Searching elemental crystals for a chosen Drude plasma energy

Among 13 elemental crystals, we look for one with a Drude plasma energy of 9.035 eV, to within 0.100 eV. Each candidate is calculated in turn with PBEsol, using ABINIT.

For each candidate the Fermi velocity is known from earlier calculations, and the values are as follows.

```json
[
  {"candidate": "Rb", "structure": "I4/mmm", "mean Fermi velocity (×10⁵ m/s)": 7.3},
  {"candidate": "Tl", "structure": "bcc", "mean Fermi velocity (×10⁵ m/s)": 12.9},
  {"candidate": "Nb", "structure": "bcc", "mean Fermi velocity (×10⁵ m/s)": 5.7},
  {"candidate": "Tl", "structure": "hcp", "mean Fermi velocity (×10⁵ m/s)": 11.6},
  {"candidate": "Tl", "structure": "fcc", "mean Fermi velocity (×10⁵ m/s)": 11.0},
  {"candidate": "Ta", "structure": "bcc", "mean Fermi velocity (×10⁵ m/s)": 6.1},
  {"candidate": "Zr", "structure": "bcc", "mean Fermi velocity (×10⁵ m/s)": 4.2},
  {"candidate": "V", "structure": "bcc", "mean Fermi velocity (×10⁵ m/s)": 4.1},
  {"candidate": "Al", "structure": "bcc", "mean Fermi velocity (×10⁵ m/s)": 16.3},
  {"candidate": "Ag", "structure": "fcc", "mean Fermi velocity (×10⁵ m/s)": 14.2},
  {"candidate": "Ti", "structure": "fcc", "mean Fermi velocity (×10⁵ m/s)": 3.6},
  {"candidate": "Hf", "structure": "bcc", "mean Fermi velocity (×10⁵ m/s)": 4.1},
  {"candidate": "Cu", "structure": "fcc", "mean Fermi velocity (×10⁵ m/s)": 10.7}
]
```

Earlier results for elemental crystals show that those with a higher Fermi velocity mostly have a higher Drude plasma energy, and this guides the choice.

We start with Tl (fcc), which gives 9.184 eV.

Since the value is too high, we pick a candidate with a lower Fermi velocity. That is Cu, at 10.7 ×10⁵ m/s, which yields 9.034 eV.

This is the crystal we were looking for, and the search ends here.